Goal: the biaxial strain in the (001) plane at which the minimum direct gap of Ga2AsP (P-4m2) reaches 1.192 eV, within 0.008 eV. Calculations with PBEsol in ABINIT answer this. At present, runs can be done only at -4.5, -3, -1.5 and 0 %.

At 0 %, the first run gives 1.029 eV.
Since the first run, at an extreme setting, came out too low, settings on only one side are left. Next: −3 %, giving 1.152 eV.
By a straight line through the last two points, the target lies near −4.0 %. At −4.5 %, the closest available, the result is 1.195 eV.
This is within tolerance of the target, so the search ends.